### WSiC2 (Cm): biaxial strain in the (001) plane needed for a chosen mean nearest-neighbour distance

For WSiC2 (Cm), the biaxial strain in the (001) plane is varied until the mean nearest-neighbour distance is 1.887 Å within 0.001 Å. Each run is an r2SCAN calculation in VASP. Calculations are available at -2.4, -1.6, -0.8 and 0 % and at no other settings.

At 0 % the result is 1.910 Å.

Next run: -0.8 %, chosen because the value is too high and stretching a crystal usually moves its atoms apart. It gives 1.902 Å.

A linear estimate from the last two runs points to about -2.30 %. The closest available setting, -2.4 %, gives 1.887 Å.

Target reached within the tolerance after three runs, so no further runs are needed.

All runs above, in order of execution:

| strain (%) | mean nearest-neighbour distance (Å) |
|---|---|
| 0 | 1.910 |
| -0.8 | 1.902 |
| -2.4 | 1.887 |